We searched 14 crystals that contain chlorine for a minimum direct gap of 2.93 eV (tolerance 0.20 eV), calculating one candidate after another with PBE0@PBE in GPAW 26.7.0. All structures were relaxed with PBE before these calculations. Each candidate's mean atomic mass, already known, is given below.

| candidate | mean atomic mass (u) |
|---|---|
| Li5AuCl6 (R3) | 37.03 |
| LiCl (zinc blende) | 21.20 |
| KPbCl3 (cubic perovskite) | 70.53 |
| CsClO4 (F-43m) | 38.73 |
| Cs2BrCl (P4mm) | 95.29 |
| BiSeCl (Pnma) | 107.80 |
| BaCl2 (fluorite) | 69.41 |
| BaClF (P4/nmm) | 63.93 |
| SrClF (P4/nmm) | 47.36 |
| Rb3BrCl2 (P-3m1) | 67.87 |
| K5ICl4 (P4/mmm) | 46.42 |
| CsSrCl3 (P1) | 65.38 |
| YTl2AuCl6 (Fm-3m) | 90.73 |
| Cs2NaLaCl6 (Fm-3m) | 64.04 |

Earlier results for crystals that contain chlorine suggest that the minimum direct gap is mostly smaller where the mean atomic mass is higher, and the search uses this as a guide.

We began with Li5AuCl6, which gives 4.74 eV. Above the target, hence a higher mean atomic mass: BaClF, with 63.93 u, gives 7.66 eV. With BaClF the result drifted away from the target, against expectation from the mean atomic mass. So the mean atomic mass is not all that counts, and we went on. Since the result is too high, the next candidate has a higher mean atomic mass. This is BiSeCl, at 107.80 u, and it gives 2.97 eV. This meets the target of 2.93 eV, so it is the crystal in question.